Which of the films with (110) faces that contain sulfur has the wanted ionisation energy

To find a crystal with an ionisation energy of 4.4 eV, within 0.1 eV, among 15 films with (110) faces that contain sulfur, we calculate the ionisation energy of the candidates one by one, with PBEsol in VASP. The following table lists the mean nearest-neighbour distance for each candidate, taken from earlier calculations.

| candidate | crystal structure | film | mean nearest-neighbour distance (Å) |
|---|---|---|---|
| CdS(110) | – | 10 Å, S at the surface | 2.48 |
| Sb2AsS2(110) | C2/m | 7.3 Å | 2.47 |
| ZrSnS4(110) | Imma | 5.1 Å | 2.40 |
| Hf3Sn3S10O2(110) | – | 8 Å, O at the surface | 2.32 |
| Cd2SeS(110) | – | 9 Å, S at the surface | 2.52 |
| PbSnS2(110) | P4/mmm | 8.8 Å | 2.80 |
| MgCdS2(110) | P4/mmm | 15.9 Å | 2.61 |
| Cd2TeS(110) | – | 9 Å, S at the surface | 2.58 |
| Li2S(110) | antifluorite | 8.0 Å | 2.39 |
| MgS(110) | rock salt | 9.2 Å | 2.51 |
| Zn5Se2S3(110) | – | 10 Å, Se at the surface | 2.30 |
| HfSnS4(110) | Imma | 7.7 Å | 2.44 |
| Pb4Se3S(110) | P4/mmm | 9.1 Å | 2.93 |
| Cd5S3O2(110) | – | 10 Å, O at the surface | 2.32 |
| SrS(110) | rock salt | 4.2 Å | 2.79 |

For films with (110) faces that contain sulfur, earlier results suggest that where the mean nearest-neighbour distance is larger, the ionisation energy is mostly lower. That points us toward the next candidate.

The search begins with Cd2TeS(110), whose ionisation energy turns out to be 5.5 eV. The result exceeds the target. Next comes Pb4Se3S(110), with a larger mean nearest-neighbour distance of 2.93 Å, and it gives 4.4 eV. With this crystal the target of 4.4 eV is met, and the search ends after two runs.